## Searching films with (010) faces for a target density of states near the Fermi level

We seek, among 12 films with (010) faces, a crystal whose density of states near the Fermi level equals 0.923 states/eV per atom to within 0.030 states/eV per atom. Each candidate is computed in turn with PBE in VASP. For each candidate, the mean nearest-neighbour distance from earlier calculations is shown below.

```
candidate,crystal structure,film,mean nearest-neighbour distance (Å)
Ta2NbCN2(010),Amm2,13.8 Å,2.07
W2Mo(010),Fmmm,6.8 Å,2.69
CoNiGe2(010),Pmc2_1,17.9 Å,2.34
Li3Ge2B3C13(010),–,"12 Å, Ge at the surface",1.61
FeCo(010),Cmmm,10.1 Å,2.42
ZrHfSi2(010),P2_1/m,5.7 Å,2.55
IrMoO5(010),Amm2,3.9 Å,1.87
RhSi(010),–,"9 Å, Rh at the surface",2.39
Co2Rh(010),Immm,5.4 Å,2.52
VMo4(010),Fmmm,4.4 Å,2.52
CoNiSiGe(010),P2_1/m,9.7 Å,2.27
Al2Ni(010),P2_1/m,4.2 Å,2.50
```

Within films with (010) faces, previous results link a larger mean nearest-neighbour distance mostly to a higher density of states near the Fermi level. The next candidate is chosen with this in mind.

First in line is Co2Rh(010), with a density of states near the Fermi level of 1.774 states/eV per atom. Since the value is too high, IrMoO5(010) is tried next, having a smaller mean nearest-neighbour distance of 1.87 Å. It yields 0.251 states/eV per atom. A straight line through the last two results puts the target at a mean nearest-neighbour distance of about 2.16 Å. Closest among those left is Ta2NbCN2(010) (2.07 Å), which gives 0.400 states/eV per atom. Since the value is too low, FeCo(010) is tried next, having a larger mean nearest-neighbour distance of 2.42 Å. It yields 0.911 states/eV per atom. The result matches the target of 0.923 states/eV per atom, so this crystal is the one sought.